### Search over share of In replaced by Ga for a set lattice parameter c in InN (wurtzite)

Question: which share of In replaced by Ga brings the lattice parameter c of InN (wurtzite) to 5.60 Å, within 0.03 Å? Method: PET-MAD-S 1.6+D3(BJ) in UPET. No setting other than 0, 16.7, 50, 83.3 and 100 % is open for a run.

The first calculation is done at 83.3 %. It gives 5.25 Å. This falls short of the target. To learn which way the value moves, the next run is at 16.7 %. The result is 5.60 Å. The search ends here, after two runs. The result is within the tolerance.